The task is to find the share of Sr replaced by Ca at which the density of SrTe (rock salt) reaches 5.0 g/cm³, within 0.1 g/cm³. We answer this with PBEsol calculations in Quantum ESPRESSO 7.5. The available settings are 0, 25, 50, 75 and 100 %. Nothing in between can be computed.

The first setting is 25 %, which gives 4.8 g/cm³. Too low so far. To see which way the value moves, we try 75 % and get 4.6 g/cm³. Wrong direction. The next setting, 0 %, lies on the other side and gives 5.0 g/cm³. This is within the tolerance of the target, so the search stops here.

All runs from this page are collected below, in the order in which they were done.

| share replaced (%) | density (g/cm³) |
|---|---|
| 25 | 4.8 |
| 75 | 4.6 |
| 0 | 5.0 |